# Finding the pressure that gives Ti2ZnSn (Pmmm) the required lattice parameter c

The question is at which pressure the lattice parameter c of Ti2ZnSn (Pmmm) reaches 5.801 Å, within 0.006 Å. We answer it with PET-OMat-S calculations in UPET. Keep in mind that the calculations are available at 0, 1.5, 3, 4.5 and 6 GPa and at no other settings.

Starting at 0 GPa, we obtain 5.827 Å.
At this point the result is too high. It is known that pressure usually shortens the lattice parameters. Following that, the next run uses 1.5 GPa, and the value there is 5.797 Å.
That meets the target within the tolerance, which ends the search after two runs.